### Finding the pressure at which In2CuAg (Pmm2) reaches a target lattice parameter c

Calculations with r2SCAN in VASP are used to locate the pressure at which In2CuAg (Pmm2) has a lattice parameter c of 5.40 Å, within 0.03 Å. Calculations are available only at 0, 4, 8 and 16 GPa.

The initial run is made at 0 GPa and gives 5.67 Å. It is known that pressure usually shortens the lattice parameters. Given a result that is too high, the search continued with 4 GPa, which gave 5.41 Å. This meets the target 5.40 Å within the tolerance, and no further run is needed.